In this exercise we ask at which pressure the basal-plane Drude plasma energy of Sc (hcp) reaches 3.166 eV, within 0.010 eV. We answer it with PBE calculations in VASP 6.6.1. For this exercise, a calculation can be done at 0, 1.5, 3 and 4.5 GPa, but not in between or beyond these values.

At 0 GPa, the first calculation gives 3.089 eV. We began at one end of the range and got a value below the target. The search can only continue in one direction now. Trying 3 GPa gives 3.242 eV. A straight line through the last two runs reaches the target at about 1.5 GPa. The nearest available setting is 1.5 GPa, and it gives 3.162 eV. The result falls within the tolerance, so the search is finished after three runs.

All of the runs so far are collected in the following table, listed in the order they were made.

| pressure (GPa) | basal-plane Drude plasma energy (eV) |
|---|---|
| 0 | 3.089 |
| 3 | 3.242 |
| 1.5 | 3.162 |